We want the pressure at which Na2Cd3Te4 (P-43m) has a maximum zone-centre phonon frequency without LO shift of 237.6 cm⁻¹, within 0.7 cm⁻¹. To find it, runs are made with PBEsol in VASP. The choice of settings is limited to 0, 0.5, 1 and 1.5 GPa, and no further values can be calculated.

We begin at 1.5 GPa, which gives 241.0 cm⁻¹. With the first setting already at the limit of the range and its result too high, every remaining candidate lies on one side. Next in line is 0.5 GPa, with a result of 232.7 cm⁻¹.

A linear estimate from the last two runs puts the target at roughly 1.09 GPa. We therefore run at 1 GPa, the closest available setting, and obtain 237.1 cm⁻¹. That is close enough to the target to count, and the search ends here.